The question here is which of 9 crystals of space group P4/mmm that contain copper has a c-axis product of resistivity and mean free path of 18.50 ×10⁻¹⁶ Ω m², within 0.40 ×10⁻¹⁶ Ω m². The c-axis product of resistivity and mean free path is calculated one candidate at a time with PBE in GPAW 26.7.0.

For each candidate, the volume per atom has been calculated before, and the values are given in the table below.

| candidate | volume per atom (Å³) |
|---|---|
| AlCu | 13.65 |
| AlCuMo2 | 14.65 |
| NiCu | 11.39 |
| CuIr | 13.45 |
| CuAu | 15.19 |
| CuPt | 13.94 |
| AlCuPt2 | 14.17 |
| CoCu | 11.56 |
| Ti2AlCu | 15.31 |

The choice of candidates was guided by a trend seen in earlier results for crystals of space group P4/mmm that contain copper: those with a larger volume per atom mostly have a larger c-axis product of resistivity and mean free path.

Starting with CoCu, the c-axis product of resistivity and mean free path comes out as 8.51 ×10⁻¹⁶ Ω m².

The value is too low. The next choice is therefore AlCuMo2, which has a larger volume per atom of 14.65 Å³, and its result is 12.88 ×10⁻¹⁶ Ω m².

This is too low, so the next candidate has a larger volume per atom: Ti2AlCu, with 15.31 Å³. It gives 18.37 ×10⁻¹⁶ Ω m².

Since this lies within the tolerance, this crystal is the one being searched for.